This search determines the biaxial strain in the (0001) plane that gives LiC6 (P6/mmm) a maximum zone-centre phonon frequency without LO shift of 1601.00 cm⁻¹ within 20.00 cm⁻¹. Each run is a PET-OMAD-S calculation in UPET 0.3.1. The available settings are limited to -3, -1.5, 0, +1.5 and +3 %.

Starting at 0 %, the result is 1399.47 cm⁻¹. Too low so far. To find out which way to go, a second run is made at −3 %, with the result 1590.76 cm⁻¹. This run is within the tolerance. No further settings are tried.